## Adjusting the biaxial strain in the (100) plane to reach a set density in TiSi3Sn2O12 (P2)

At which biaxial strain in the (100) plane does the density of TiSi3Sn2O12 (P2) come to 3.463 g/cm³, within 0.008 g/cm³? This was determined from PET-MAD-S 1.6 calculations performed in UPET 0.3.1. Runs are available at -1, 0, +1 and +2 % and at no other settings.

We began at 0 %, which yielded 3.402 g/cm³.

The next setting, -1 %, was selected on physical grounds: the value so far was too low, and stretching a crystal usually lowers its density. This run gave 3.461 g/cm³.

The result is within the tolerance, and no further runs were needed. In total the search took two runs.